### Which of the crystals of three elements reaches the wanted cohesive energy

The goal is to find, among 10 crystals of three elements, one with a cohesive energy of 7.16 eV/atom ± 0.20 eV/atom. Each candidate is calculated with LDA in the unnamed code.

The candidates and their known mean atomic masses are listed here.

| candidate | structure | mean atomic mass (u) |
|---|---|---|
| Ge2Sb2Te5 | Cm | 114 |
| CsGeBr3 | Pm-3m | 89 |
| CsHgBr3 | cubic perovskite | 115 |
| Ba2TiO4 | P4/mmm | 55 |
| TiOF2 | P4_2/mmc | 25 |
| PbZrO3 | Amm2 | 69 |
| TiSeS | P3m1 | 53 |
| ZrSiS | P4/nmm | 50 |
| ScOF | P2_1/c | 27 |
| RbCdF3 | cubic perovskite | 51 |

The choice of candidate follows a trend seen in earlier results for crystals of three elements: a higher mean atomic mass mostly comes with a lower cohesive energy.

Starting with Ge2Sb2Te5, we obtain a cohesive energy of 3.71 eV/atom. Since the value is too low, we choose Ba2TiO4, whose mean atomic mass is lower at 55 u. The result is 6.97 eV/atom. With this result, the sought crystal is found and the search is complete.